**Selecting from crystals of the CsCl type by bulk modulus**

Exercise: search 13 crystals of the CsCl type for a bulk modulus of 193.01 GPa. The tolerance is 8.00 GPa. We calculate one candidate at a time with r2SCAN+rVV10 in VASP 6.6.1.

Earlier calculations give the volume per atom of each candidate. The table below lists these values.

| candidate | volume per atom (Å³) |
|---|---|
| MgAg | 17.7 |
| CsAu | 37.2 |
| AlNi | 11.7 |
| MgAu | 17.3 |
| CuPd | 13.1 |
| AlIr | 13.4 |
| AlCo | 11.2 |
| AlPt | 14.3 |
| FeCo | 11.3 |
| LaCd | 29.9 |
| LaIn | 30.6 |
| TlI | 36.9 |
| AlRh | 13.2 |

Earlier results for crystals of the CsCl type show a trend. Those with a larger volume per atom mostly have a lower bulk modulus. We use this to guide the choice.

A first calculation for AlCo yields a bulk modulus of 202.89 GPa. The result exceeds the target. The next candidate should have a larger volume per atom. We take AlNi, whose volume per atom is 11.7 Å³, and obtain 178.31 GPa. Too low. Next comes FeCo, with a smaller volume per atom of 11.3 Å³. It yields 202.16 GPa. Step one is to fix the range. By the search rule and the results so far, the volume per atom of the wanted crystal lies between 11.3 Å³ and 11.7 Å³. Step two is to compare the untried candidates with this range. No candidate falls within it. The closest result stays with FeCo, at 202.16 GPa.